The elastic constant C12 of 9 crystals of space group P3m1 is calculated one by one with PET-OMat-S in UPET until one comes to 76 GPa within 3 GPa.

Known mean nearest-neighbour distance of the candidates, from earlier calculations:

| candidate | mean nearest-neighbour distance (Å) |
|---|---|
| MgCd2Te3 | 2.844 |
| Y4AlGa3N8 | 2.065 |
| Mg3HgTe3S | 2.692 |
| TiSi3C4 | 1.911 |
| VSnPbC | 2.254 |
| NbAl2Co8W | 2.432 |
| ZnCuS2 | 2.298 |
| HfCdSbN | 2.274 |
| Mg2Cd2HgS5 | 2.519 |

The candidates are crystals of space group P3m1. Earlier results for crystals of space group P3m1 indicate that a larger mean nearest-neighbour distance mostly comes with a lower elastic constant C12, and this guides which candidate is tried.

First candidate: HfCdSbN, giving 30 GPa.

The next candidate, TiSi3C4, has a smaller mean nearest-neighbour distance of 1.911 Å and gives 102 GPa.

By linear estimate from the last two results, the target lies near a mean nearest-neighbour distance of 2.042 Å. The closest remaining candidate, Y4AlGa3N8 at 2.065 Å, gives 74 GPa.

This crystal is the one sought, and the search ends after three runs.